# Share of S replaced by Se needed for HfS2 (CdI2 type) to reach a target band gap

Calculations with HSE06@PBE in GPAW 26.7.0 were run to find the share of S replaced by Se that brought the band gap of HfS2 (CdI2 type) to 1.526 eV within 0.040 eV. All calculations used structures previously relaxed at the PBE+D3(BJ) level. The available runs covered 0, 25, 50, 75 and 100 %, and nothing in between or beyond.

Run one was done at 75 % and gave 1.137 eV. The result fell short of the target, and a single run did not show which way to go. A second run at 25 % gave 1.503 eV. The tolerance was met, and the search ended here.